Which thickness of a film with (110) faces brings the mean nearest-neighbour distance of GaP (zinc blende) to a set value?

The task is to find the thickness of a film with (110) faces at which GaP (zinc blende) has a mean nearest-neighbour distance of 2.283 Å, within 0.003 Å. Calculations with PBEsol in VASP 6.6.1 provide the answer. Only the settings 3.8, 7.7, 11.5 and 15.4 Å are available for runs.

At 7.7 Å, the first calculation yields 2.330 Å. This lies too high. To learn which way the value moves, a second run at 11.5 Å follows, giving 2.334 Å.

Wrong direction: the next run, at 3.8 Å, lies on the other side and gives 2.282 Å. The value is within the tolerance, and the search ends after three runs.